At which biaxial strain in the (001) plane does the band gap of Si2As3PO14 (P1) reach 2.870 eV, within 0.020 eV? Calculations with PBEsol in VASP 6.6.1 can answer this. Runs were possible at a fixed set of settings only. These were -2, -1, 0, +1 and +2 %.

At 0 %, the calculation gives 2.692 eV. That is too low. One run does not show which way to go, so we try +2 %. It gives 2.444 eV.

A linear estimate from the last two results points to about -1.4 %. We run the closest setting, -1 %, and get 2.793 eV. Draw a straight line through the last two points. It reaches the target near -1.7 %. At -2 %, the nearest option, the result is 2.877 eV. The target is reached, and the search ends after four runs.